The task here is to find the biaxial strain in the (111) plane at which Nb3Sb (Pm-3n) has a mean nearest-neighbour distance of 2.7062 Å, allowing 0.0020 Å either way. The calculations use r2SCAN in VASP. For this question, I am limited to -2, -1, 0, +1 and +2 %.

I begin at 0 %, which gives 2.7169 Å. My result is too high at this point. Since stretching a crystal usually moves its atoms apart, the next setting should be −1 %. It gives 2.7055 Å. That meets the tolerance, and the search is complete. To hit 2.7062 Å exactly, interpolation between the runs points to about −0.94 %.